### Selecting one of the crystals that contain aluminium by its longitudinal speed of sound

We search 13 crystals that contain aluminium for a longitudinal speed of sound of 5.0 km/s, within 0.1 km/s. Each candidate is calculated in turn with r2SCAN in the unnamed code.

The table below gives the known mean atomic mass for each candidate.

<table>
<tr><th>candidate</th><th>structure</th><th>mean atomic mass (u)</th></tr>
<tr><td>AlGaSbP</td><td>Pmm2</td><td>62</td></tr>
<tr><td>AlGaInAs3</td><td>Cm</td><td>73</td></tr>
<tr><td>AlInCu2Se4</td><td>I-4</td><td>73</td></tr>
<tr><td>Al3CoRh</td><td>P3m1</td><td>49</td></tr>
<tr><td>TiAl2Cu</td><td>P-6m2</td><td>41</td></tr>
<tr><td>Al4GaInN6</td><td>Cm</td><td>31</td></tr>
<tr><td>YAlGaInO6</td><td>R3</td><td>40</td></tr>
<tr><td>Ta3AlRu2</td><td>P4/mmm</td><td>129</td></tr>
<tr><td>Al3AsP2</td><td>Imm2</td><td>36</td></tr>
<tr><td>GaAlSb2</td><td>P3m1</td><td>85</td></tr>
<tr><td>Ta2AlCu</td><td>P4/mmm</td><td>113</td></tr>
<tr><td>AlIn2Sb3</td><td>C222_1</td><td>104</td></tr>
<tr><td>AlGaAu</td><td>half-Heusler</td><td>98</td></tr>
</table>

For crystals that contain aluminium, a higher mean atomic mass mostly goes with a lower longitudinal speed of sound. The choice of candidate follows this.

1. The first candidate is Al4GaInN6. Its longitudinal speed of sound comes out at 8.6 km/s.
2. The value is above the target, so we pick a higher mean atomic mass. AlIn2Sb3 has 104 u and gives 4.0 km/s.
3. A linear estimate from the last two results gives a mean atomic mass of about 88 u. The closest remaining candidate is GaAlSb2 (85 u), which gives 4.5 km/s.
4. Linear estimate: a mean atomic mass of about 66 u. Nearest candidate left: AlGaSbP, with 62 u. Result: 5.4 km/s.
5. This is too high. A crystal with a higher mean atomic mass is next: AlGaInAs3, with 73 u. It gives 5.0 km/s.

This crystal matches the target. No further candidates are needed.